Target: an effective electron mass of 0.678 mₑ, within 0.040 mₑ. Candidates: 13 crystals of three elements. Method: PBE in ABINIT, one candidate per run.

For each candidate, the minimum direct gap from earlier calculations is as follows:

```json
[
  {"candidate": "TaSbO5", "structure": "Pmc2_1", "minimum direct gap (eV)": 2.101},
  {"candidate": "HfSnO4", "structure": "P-4m2", "minimum direct gap (eV)": 1.854},
  {"candidate": "Li6AsP", "structure": "P-6m2", "minimum direct gap (eV)": 2.028},
  {"candidate": "Al5AgSe8", "structure": "F-43m", "minimum direct gap (eV)": 0.420},
  {"candidate": "Ga4B3P7", "structure": "Cm", "minimum direct gap (eV)": 0.725},
  {"candidate": "TiGeO3", "structure": "cubic perovskite", "minimum direct gap (eV)": 2.159},
  {"candidate": "Na3ClO", "structure": "Pm-3m", "minimum direct gap (eV)": 2.059},
  {"candidate": "ScAlN2", "structure": "P-4m2", "minimum direct gap (eV)": 2.944},
  {"candidate": "ZnCdTe2", "structure": "P-4m2", "minimum direct gap (eV)": 0.713},
  {"candidate": "CdPbS2", "structure": "P3m1", "minimum direct gap (eV)": 1.898},
  {"candidate": "ZrCoAs", "structure": "half-Heusler", "minimum direct gap (eV)": 1.937},
  {"candidate": "ZrSiO4", "structure": "F-43m", "minimum direct gap (eV)": 4.910},
  {"candidate": "Li6Hf2O7", "structure": "C2/c", "minimum direct gap (eV)": 4.451}
]
```

Within crystals of three elements, earlier results indicate that the effective electron mass is mostly larger where the minimum direct gap is larger. This guides which candidate comes next. For Li6AsP, the first candidate, the effective electron mass comes out as 0.293 mₑ. Too low, so the search moves to a larger minimum direct gap and takes ScAlN2 (2.944 eV), which yields 0.641 mₑ. This crystal fits the target, and no further candidates are needed.